## Finding the biaxial strain in its plane that gives ZrTiPtS6 (single layer) the wanted ionisation energy

Here's a search for the biaxial strain in its plane at which ZrTiPtS6 (single layer) has an ionisation energy of 6.133 eV (tolerance 0.010 eV). All runs are PBE+SOC, done in GPAW 26.7.0. Structural relaxation was done separately, with r2SCAN, before any of these values were calculated. Only 0, +0.75, +1.5 and +3 % are available as settings for the runs, so intermediate values can't be checked directly.

The first setting tried is +1.5 %, which gives 6.248 eV. That's too high, and from one run there's no telling which way to go, so the second run is at +0.75 %. It gives 6.189 eV. A straight-line fit to the last two runs points to about +0.04 %. The nearest setting is 0 %, with a result of 6.127 eV. That sits within the tolerance of the target, so no further runs are needed. Total: three runs.